Locating a crystal with a set band gap among crystals that contain cadmium

Objective: a band gap of 4.2 eV ± 0.1 eV among 14 crystals that contain cadmium. Method: GLLB-SC in GPAW, one candidate per run. Structures used here come from an earlier relaxation with PBE. The known mean atomic mass of each candidate is listed below.

| candidate | mean atomic mass (u) |
|---|---|
| Zn2CdHg3S6 (P3m1) | 86.4 |
| MgZnCd2Te4 (Cm) | 103.1 |
| Zn2Cd2TeSe3 (Pmm2) | 90.0 |
| MgCdS2 (P3m1) | 50.2 |
| ZnCdPb6Se8 (P2/m) | 128.3 |
| Zn2CdS3 (I-4m2) | 56.6 |
| ZnBeCdTe3 (P3m1) | 94.9 |
| MgZnCd2Se4 (I-4) | 78.8 |
| KCdCO3F (P-6m2) | 32.9 |
| ZnCd2Te3 (P3m1) | 112.2 |
| Zn2CdO3 (Cmc2_1) | 48.5 |
| MgZn2CdSe4 (P-42m) | 72.9 |
| Zn2CdO3 (Imm2) | 48.5 |
| Zn5Cd5Se8S2 (Cm) | 79.2 |

The choice of candidates follows a trend seen earlier for crystals that contain cadmium. Where the mean atomic mass is higher, the band gap is mostly smaller. Zn2CdS3 is calculated first and gives 2.9 eV. Since the result is below target, Zn2CdO3 (Cmc2_1) is chosen for its lower mean atomic mass of 48.5 u. It gives 1.6 eV. Against the rule of thumb, the result for Zn2CdO3 (Cmc2_1) increased the distance to the target. Mean atomic mass does not account for everything, so further candidates are calculated. Since the result is below target, KCdCO3F is chosen for its lower mean atomic mass of 32.9 u. It gives 4.2 eV. This crystal meets the target, and no further candidates need to be checked.